Searching crystals of space group P2/c for a wanted formation energy

Our question: which of 8 crystals of space group P2/c has a formation energy of -3.46 eV/atom, within 0.10 eV/atom? We calculate the formation energy for one candidate at a time, with LDA in VASP.

The table below lists the mean atomic mass of each candidate. These values are already known.

| candidate | mean atomic mass (u) |
|---|---|
| ScNbO4 | 34 |
| K4IBrCl2 | 54 |
| ScTaO4 | 48 |
| MgWSe4 | 87 |
| MgWO4 | 45 |
| GeSn | 96 |
| MgWS4 | 56 |
| FeCo | 57 |

Among crystals of space group P2/c, a higher mean atomic mass mostly goes with a higher formation energy. This guides our choice. First up: MgWO4. We get a formation energy of -2.80 eV/atom. Too high, so the next pick has a lower mean atomic mass. That is ScNbO4, at 34 u, and it comes out at -3.50 eV/atom. We have found the crystal we were looking for. The search is over.